**A crystal with a chosen substitution energy among gallium-doped crystals**

Aim: find which of 16 gallium-doped crystals has a substitution energy of 3.531 eV, within 0.100 eV. The substitution energy is calculated with r2SCAN+D3(BJ) in the unnamed plane-wave code, one candidate at a time. The candidates and their distance to the site's neighbours, as known from earlier calculations, are as follows.

```
candidate    crystal structure                                                               defect  mean distance to neighbours (Å)
LaAlO3                    R-3c                                           Ga-doped, cell of 40 atoms                            1.949
Ti3In                 P6_3/mmc                                           Ga-doped, cell of 24 atoms                            2.854
Ti2SiGe                   Pmmm  Ga-doped, −1.2% biaxial strain in the (100) plane, cell of 32 atoms                            2.758
Nb2PdSe2S4                C2/m                                           Ga-doped, cell of 45 atoms                            2.412
TiTe2                CdI2 type                                           Ga-doped, cell of 27 atoms                            2.803
KHgAs                 P6_3/mmc                                           Ga-doped, cell of 24 atoms                            2.478
MgSnO2                      Pm                                           Ga-doped, cell of 24 atoms                            1.928
Zn2In2S5                   R3m                                           Ga-doped, cell of 36 atoms                            2.384
Nb2Sn2SeS7                P3m1                                           Ga-doped, cell of 36 atoms                            2.525
NaAlO2                    R-3m                                           Ga-doped, cell of 64 atoms                            1.985
HfSn3SeS7                  R3m                                           Ga-doped, cell of 48 atoms                            2.511
ZnIn2S4                 P6_3mc                                           Ga-doped, cell of 42 atoms                            2.312
HfS2                 CdI2 type                                           Ga-doped, cell of 27 atoms                            2.487
Sb2Te3                    R-3m                                           Ga-doped, cell of 35 atoms                            2.917
TiNbAl6                   C2/m                                           Ga-doped, cell of 24 atoms                            2.798
Zn4BeTe2Se3               Imm2                                           Ga-doped, cell of 30 atoms                            2.635
```

For gallium-doped crystals, earlier results link distance to the site's neighbours and substitution energy. A larger distance to the site's neighbours mostly comes with a lower substitution energy. The choice below follows this.

1. First candidate: Ga-doped ZnIn2S4. Its substitution energy comes out at 0.181 eV.
2. Below the target. Next candidate: Ga-doped MgSnO2, with a smaller distance to the site's neighbours of 1.928 Å. Result: 3.504 eV.

This crystal meets the target. The search is complete.